The aim is to find the biaxial strain in the (0001) plane at which the band gap of SnS2 (CdI2 type) equals 1.178 eV to within 0.010 eV. Calculations were performed with PBE+D3(BJ) in GPAW. Within this data set, the setting takes the values -1, -0.5, 0, +0.5 and +1 % only.

The first run, at 0 %, gives 1.228 eV.

As the value is above the target and its dependence on the setting is not yet known, a further run was made at -1 %, yielding 1.324 eV.

A linear estimate based on the last two runs gives about +0.52 %. Of the available settings, +0.5 % is closest. It yields 1.173 eV.

This value lies within the tolerance of the target, and the search stops here.

The runs described above are listed below in the order in which they were performed.

```json
[
  {"strain (%)": 0, "band gap (eV)": 1.228},
  {"strain (%)": -1, "band gap (eV)": 1.324},
  {"strain (%)": 0.5, "band gap (eV)": 1.173}
]
```